At which biaxial strain in the (11-20) plane does the Fermi velocity of CoCuSn2 (P-3m1) reach 5.520 ×10⁵ m/s, within 0.010 ×10⁵ m/s? Calculations with PBEsol in VASP 6.6.1 answer this question. Runs are restricted to -2.4, -1.6, -0.8 and 0 %, and no intermediate settings can be computed.

With the first setting, 0 %, the value is 5.471 ×10⁵ m/s. A value that is too low, from a first run at an extreme setting, leaves settings on one side only. Next in line was -1.6 %, which gave 5.588 ×10⁵ m/s. From a linear estimate through the last two runs, the target lies at about -0.67 %. The closest setting, -0.8 %, gives 5.524 ×10⁵ m/s. Since the result falls within the tolerance of the target, the search ends.